A target Grüneisen parameter among crystals that contain tellurium

We search among 9 crystals that contain tellurium for one with a Grüneisen parameter of 0.56 within 0.05, computing one candidate at a time with PBEsol in VASP 6.6.1. Earlier calculations give the Debye temperature for every candidate, as the following table shows.

```
candidate	structure	elastic Debye temperature (K)
HfGeTe	P4/nmm	310
Zn3HgTe4	P-43m	193
Zn2TeS	R3m	268
LiInTe2	I-42d	153
Cd3HgTe4	P-43m	152
Pb3Te2S	P-3m1	196
FeTe2	Pnnm	374
Mg2TeSe	Cm	202
ZnHg2Te3	P3m1	156
```

For crystals that contain tellurium, earlier results link a higher Debye temperature with a larger Grüneisen parameter in most cases. The next choice relies on this.

The first candidate is Zn3HgTe4, and its Grüneisen parameter comes out as 0.83. Since the result is too high, we go to a lower Debye temperature: LiInTe2, at 153 K, gives 0.50. From a linear estimate through the last two points, the target lies at a Debye temperature of about 160 K. ZnHg2Te3, at 156 K, comes closest and returns 0.59. The value meets the target of 0.56 within the tolerance, so this crystal is the one we want.